Tuning the density of Ge (P4_32_12) by biaxial strain in the (001) plane

We want the biaxial strain in the (001) plane at which Ge (P4_32_12) has a density of 5.775 g/cm³, to within 0.006 g/cm³. The runs below use r2SCAN+rVV10 in VASP. Keep in mind that the calculations are available at -0.5, 0, +0.5 and +1 % and at no other settings.

The first run, at 0 %, gives 5.818 g/cm³.

The current value is too high, and stretching a crystal usually lowers its density. This points to +0.5 % as the next setting. The run gives 5.779 g/cm³.

This falls inside the tolerance, so no further runs are needed. In total the search took two runs.